## Searching crystals of space group I-42m for a wanted band gap

Target: a band gap of 3.08 eV, within 0.10 eV, among 10 crystals of space group I-42m. Each candidate is calculated separately with PBEsol in Quantum ESPRESSO. From earlier calculations, the formation energy of each candidate is already known:

```
candidate,formation energy (eV/atom)
ZnAu2SnS4,-0.2472
ZrHf2TiO8,-3.4764
Cs3TaO8,-1.5129
ZnAu2SnTe4,-0.0883
Mg2Sc2GaInC4,0.5115
La4FeCo3Si4,-0.6969
B4AsP3,-0.3312
KScZr2O6,-3.1317
MgAu2GeSe4,-0.2951
BaSrPb2S6,-0.9615
```

The choice leans on earlier results for crystals of space group I-42m, where a higher formation energy has mostly meant a smaller band gap.

1. First candidate: MgAu2GeSe4. Its band gap comes out at 0.00 eV.
2. The result is below the target, so the next candidate should have a lower formation energy. KScZr2O6 has -3.1317 eV/atom and comes out at 3.12 eV.

That is the one. Finished after two runs.